The search seeks, among 9 films that contain antimony, one with a surface energy of 0.43 J/m² to within 0.03 J/m², calculating each candidate in turn with LDA in SIESTA 5.4.2. From earlier calculations, the candidates have the following mean nearest-neighbour distances.

| candidate | crystal structure | film | mean nearest-neighbour distance (Å) |
|---|---|---|---|
| CaZn2Sb2(11-20) | P-3m1 | 4.4 Å | 2.71 |
| SbO2(001) | C2/c | 11.7 Å | 2.04 |
| Ca4SbPO(100) | I4mm | 9.1 Å | 2.49 |
| GaSb(110) | zinc blende | 8.6 Å | 2.63 |
| K5Ba2Sb3(100) | I4/mmm | 11.6 Å | 3.41 |
| CoSb2(001) | P2_1/c | 5.8 Å | 2.43 |
| GeSnSb2(11-20) | R3m | 7.3 Å | 2.72 |
| GaInSb2(11-20) | P3m1 | 8.9 Å | 2.67 |
| InSb(100) | I-4m2 | 8.7 Å | 2.97 |

For films that contain antimony, earlier results indicate that the surface energy mostly falls as the mean nearest-neighbour distance rises: a larger mean nearest-neighbour distance usually means a lower surface energy. This informs the selection.

The first calculation, of GaSb(110), yields 0.66 J/m².

To lower the result, GeSnSb2(11-20), with a larger mean nearest-neighbour distance of 2.72 Å, is calculated next: 0.43 J/m².

It is thus the crystal sought, found after two runs.